### Search over the biaxial strain in the (0001) plane for a target band gap of SnSe2 (CdI2 type)

For SnSe2 (CdI2 type), the biaxial strain in the (0001) plane was varied to bring the band gap to 0.29 eV, within 0.02 eV. Each run was a PBE+D3(BJ) calculation in GPAW. We were able to run the calculations at -1, 0, +1 and +2 % and at no other settings.

The first run, at 0 %, gave 0.34 eV. The value was above the target. Since one run could not show the direction, a second run was made at +2 %, which gave 0.17 eV. The last two runs, joined by a straight line, pointed to about +0.6 %. Since the nearest available setting was +1 %, the run was made there. It gave 0.26 eV. In the end no available setting worked. The target, 0.29 eV, was between the values from 0 % and +1 %, and both missed the tolerance. The best of these was +1 % at 0.26 eV. A linear fit between the two results suggested about +0.6 %.